**BaZn2O3 (Immm): locating the share of Zn replaced by In that yields a chosen lattice parameter c**

The aim is to find the share of Zn replaced by In that brings the lattice parameter c of BaZn2O3 (Immm) to 10.964 Å, within a tolerance of 0.030 Å. The calculations are carried out with r2SCAN+D3(BJ) in the unnamed plane-wave code. Only the settings 0, 5.56, 10 and 25 % were available for the calculations.

At 5.56 %, the result was 10.551 Å. As the value is too low and the direction is not yet known, a second point was calculated at 10 %. The result was 10.639 Å.

A straight line through the last two runs reaches the target at about 26.4 %. The nearest available setting, 25 %, gave 10.964 Å. This result falls within the accepted tolerance around the target of 10.964 Å. No further setting was tested.